Which of 12 crystals of space group P2_1/m has a longitudinal speed of sound of 4.7 km/s, within 0.1 km/s? I calculated the longitudinal speed of sound with MACE-MPA-0 in MACE 0.3.16, one candidate at a time.

I started from earlier calculations, which provide the mean nearest-neighbour distance of every candidate, as listed below.

| candidate | mean nearest-neighbour distance (Å) |
|---|---|
| Ti2Ni2SiGe | 2.425 |
| TiTaSi2 | 2.471 |
| NiCuAgSn | 2.614 |
| ZrHfNbN3 | 2.220 |
| NiPdGe2 | 2.418 |
| Y2Si2O7 | 1.742 |
| ZrHfCoP | 2.486 |
| CdPb3Te2Se2 | 3.054 |
| Li4H3IO3 | 1.502 |
| ZrHfCuP | 2.517 |
| CuAg | 2.619 |
| Al4CoNi3Si4 | 2.335 |

For crystals of space group P2_1/m, earlier results show a clear tendency: a larger mean nearest-neighbour distance mostly comes with a lower longitudinal speed of sound. I let this guide the choice.

The first candidate is Y2Si2O7, and its longitudinal speed of sound comes out as 6.8 km/s. The result is above the target, so I picked Al4CoNi3Si4, whose mean nearest-neighbour distance is larger at 2.335 Å. It gives 6.7 km/s. Since the value is too high, I chose CdPb3Te2Se2, with a mean nearest-neighbour distance of 3.054 Å, which is larger. The result is 2.8 km/s. A linear estimate points to a mean nearest-neighbour distance of roughly 2.704 Å. Among the remaining crystals, CuAg is closest at 2.619 Å, and its result is 3.8 km/s. Falling short of the target, I turned to a crystal with a smaller mean nearest-neighbour distance, NiPdGe2 at 2.418 Å. It gives 4.5 km/s. So the trail goes cold. The rule behind my search, read together with the values already in hand, points to a mean nearest-neighbour distance somewhere from 2.335 Å to 2.418 Å. None of the untried crystals has one there. Of everything I computed, NiPdGe2 came nearest, with 4.5 km/s.